# Screening point defects in crystals that contain arsenic for a prescribed defect formation energy

The aim is to find, among 9 point defects in crystals that contain arsenic, a crystal whose defect formation energy equals 3.50 eV to within 0.10 eV. Candidates are evaluated successively by r2SCAN+D3(BJ)-ATM calculations with the unnamed plane-wave code. Previously calculated values of the outward shift of the neighbours are available for all candidates and are reported in the table that follows.

| candidate | crystal structure | defect | mean outward shift of neighbours (Å) |
|---|---|---|---|
| AlGaInAs3 | Cm | As vacancy (next to 2 Al and 2 In), cell of 35 atoms | -0.20 |
| Ga2AsP | Pm | P vacancy (site 2 of 3), cell of 23 atoms | -0.10 |
| Ga3InSb3As | Amm2 | Ga vacancy (next to 2 As and 2 Sb), cell of 31 atoms | -0.15 |
| AlIn5As6 | Cm | As-on-In antisite (site 1 of 5), cell of 36 atoms | -0.01 |
| GaInAs2 | R3m | In vacancy, cell of 27 atoms | -0.32 |
| Al3Ga3Sb5As | Cm | As-on-Sb antisite (site 3 of 5), cell of 24 atoms | -0.13 |
| Al2In2AsP3 | Amm2 | In-on-Al antisite (next to 4 P), cell of 32 atoms | 0.14 |
| In8As5N3 | I-4m2 | N vacancy (site 1 of 2), cell of 31 atoms | 0.07 |
| MgBe2As2 | P-3m1 | Be-on-Mg antisite, cell of 45 atoms | -0.02 |

Earlier results for point defects in crystals that contain arsenic show that those with a larger outward shift of the neighbours mostly have a lower defect formation energy. This tendency guides the choice of candidates. For the first candidate, the As vacancy in AlGaInAs3, the calculation yields 3.30 eV. With the result too low, the In vacancy in GaInAs2 is selected for its smaller outward shift of the neighbours (-0.32 Å). Its calculated value is 3.45 eV. This crystal is therefore the one sought, and the search ends after two runs.